### Pressure required for a given mean nearest-neighbour distance in B2SbP (P-4m2)

The pressure at which B2SbP (P-4m2) attains a mean nearest-neighbour distance of 2.049 Å, within 0.002 Å, is sought through calculations with PET-OMat-S in UPET 0.3.1. Values exist only at 0, 2, 4, 6 and 8 GPa, with no intermediate settings.

A first calculation at 0 GPa yields 2.082 Å. The result is too high, and because pressure usually brings the atoms closer together, the correction points toward 4 GPa. The run there gives 2.059 Å.

A straight line through the last two runs reaches the target at about 5.7 GPa, and the nearest available setting, 6 GPa, gives 2.049 Å. As this lies within the tolerance, no further runs are needed. The search took three runs.